**Finding the pressure that gives AlCo (CsCl type) a target Grüneisen parameter**

Using PBEsol in VASP, I searched for the pressure that gives AlCo (CsCl type) a Grüneisen parameter of 1.637, within 0.004. Only the settings 0, 3, 6, 9 and 12 GPa can be calculated here.

I start at 0 GPa, which gives 1.666. At the extreme setting used first, the computed value is too high. The remaining settings lie on a single side, and 3 GPa is taken next. It gives 1.639. It meets the target of 1.637 within the tolerance, so I made no further runs.